## Biaxial strain in the (001) plane needed for a chosen effective hole mass in Sr4P2O (I4/mmm)

At what biaxial strain in the (001) plane does the effective hole mass of Sr4P2O (I4/mmm) reach 0.52 mₑ, within 0.01 mₑ? Calculations with PBE in Quantum ESPRESSO 7.5 were used to find out. Calculations are available only at the following settings: 0, +1.5, +3 and +4.5 %.

The first run, at +1.5 %, gives 0.57 mₑ. That is too high, and one run alone does not show which way to move, so a second run was made at 0 %. It gives 0.63 mₑ. A straight-line estimate through the last two runs lands at about +2.7 %. Since +3 % is the nearest available setting, that was run next, giving 0.52 mₑ. That is close enough to the target of 0.52 mₑ, and the search ends.